Search among films that contain silicon for a target ionisation energy

Among 11 films that contain silicon, we looked for an ionisation energy of 4.4 eV to within 0.1 eV, calculating one candidate at a time with r2SCAN in VASP 6.6.1. The band gap of each candidate was already known from earlier calculations and is listed below.

```
candidate        crystal structure              film  band gap (eV)
TiSiO4(100)                   C2/m             4.4 Å            1.9
GaSiO3(11-20)                P-31m             9.4 Å            3.9
HfSiSe(100)                 P4/nmm             7.2 Å            0.2
Si2Ge(100)                    Imm2   7.8 Å, H-capped            1.4
Si2GeSn(11-20)                 R3m   4.1 Å, H-capped            2.3
Si3Ge2(001)                   C2/m  16.1 Å, H-capped            1.2
Si3Ge2Sn(11-20)               P3m1   4.0 Å, H-capped            2.3
CdSiSbN(11-20)                P3m1             9.8 Å            1.0
Si5Sn(010)                    Imm2   5.9 Å, H-capped            1.3
MgSiO3(001)                   C2/c             7.4 Å            3.8
SiGeSnN4(010)               P2_1/m             4.7 Å            0.3
```

Among films that contain silicon, a larger band gap had mostly gone with a higher ionisation energy in earlier results, and we chose candidates accordingly. The first candidate was MgSiO3(001), and its ionisation energy came out as 6.2 eV. This was too high, so a crystal with a smaller band gap came next: Si5Sn(010), whose band gap is 1.3 eV. It gave 4.5 eV. This crystal met 4.4 eV, which ended the search after two runs.